Using GPAW 26.7.0 with r2SCAN, we determine the biaxial strain in the (0001) plane at which the minimum direct gap of MoTeSe (P-6m2) comes to 0.93 eV, allowing a tolerance of 0.01 eV. All structures used here were relaxed beforehand with rev-vdW-DF2. Runs are limited to 0, +0.75, +1.5 and +2.25 %, and no intermediate settings are available.

The first run, at 0 %, gives 1.14 eV. At the extreme setting used first, the value was too high. Settings on one side are therefore the only ones left, and +0.75 % was tried next. It gave 1.06 eV. Drawing a straight line through the two most recent points gives about +1.97 % for the target. The closest setting we can use is +2.25 %, and it yields 0.93 eV. The result is within the tolerance of the target value, so no further runs are needed.